## Which of the crystals that contain tantalum has the wanted net spin moment per atom

To find which of 10 crystals that contain tantalum had a net spin moment per atom of 0.7 μB (tolerance 0.1 μB), I calculated the net spin moment per atom candidate by candidate using VASP with SCAN. The structures were not relaxed in these runs, as that had already been done with PBE.

I started from the density of states near the Fermi level values that earlier calculations had produced for the candidates:

| candidate | structure | DOS within 0.2 eV of the Fermi level (states/eV per atom) |
|---|---|---|
| Ba2TaRuO6 | P4/mmm | 0.5 |
| TaVSe5 | Pm | 0.4 |
| TaCoRe | P3m1 | 0.7 |
| TiTaAg2 | P4/mmm | 0.7 |
| TaVTe8 | P422 | 0.2 |
| HfTiTaO6 | Imm2 | 0.5 |
| Ba2TiTaO6 | P4/mmm | 0.2 |
| TaCoMo | P3m1 | 0.9 |
| TaCrN2 | P3m1 | 0.4 |
| TaCrCo | P3m1 | 0.8 |

I relied on a trend seen in earlier results for crystals that contain tantalum: a higher density of states near the Fermi level mostly came with a larger net spin moment per atom.

First I calculated HfTiTaO6. Its net spin moment per atom was 0.1 μB. Since the value was too low, I went for TaCrCo, with a higher density of states near the Fermi level of 0.8 states/eV per atom. It came out at 1.3 μB. Since the value was too high, I went for TaCoRe, with a lower density of states near the Fermi level of 0.7 states/eV per atom. It came out at 0.7 μB. With this crystal inside the tolerance, the search was complete after three runs.